This problem asks for the biaxial strain in the (001) plane that brings the effective hole mass of KSbS2 (C2/c) to 0.99 mₑ, within 0.01 mₑ. Each run is an r2SCAN calculation in VASP. The settings for which runs can be made are limited to -0.75, 0, +0.75 and +1.5 %. Values between or beyond these cannot be calculated.

At -0.75 %, the first calculation yields 0.83 mₑ. The first run, at the extreme setting, gave a value that was too low, which leaves only one direction open. The run at 0 % comes next and yields 0.88 mₑ. A straight line through the last two runs reaches the target at about +1.65 %. The nearest available setting is +1.5 %, which gives 0.99 mₑ. The target is thus met within the tolerance, and the search concludes after three runs.